10 crystals of space group R3m that contain nitrogen. Looking for a minimum direct gap of 1.02 eV (within 0.08 eV). One calculation per candidate, rSCAN in VASP. Geometry came from an earlier relaxation with PBE, not with the method used here. Known mean atomic mass for each candidate:

```
candidate	mean atomic mass (u)
B2PN	16.7
ScBN2	20.9
YSc2In2N5	47.8
Si4GeSnN8	29.7
Al2In2BN5	36.4
Sc2Al2BN5	22.5
GaAlN2	31.2
InBN2	38.4
AlBN2	16.5
Si4GePbN8	36.0
```

For crystals of space group R3m that contain nitrogen, a higher mean atomic mass mostly goes with a smaller minimum direct gap. That is from earlier results. We use it to pick the next candidate.

1. Run 1 is Si4GePbN8. Its minimum direct gap comes out at 1.42 eV.
2. Too high. Next comes InBN2, whose mean atomic mass is higher at 38.4 u. Its result is 1.05 eV.

So this crystal meets the target of 1.02 eV. Search finished after two runs.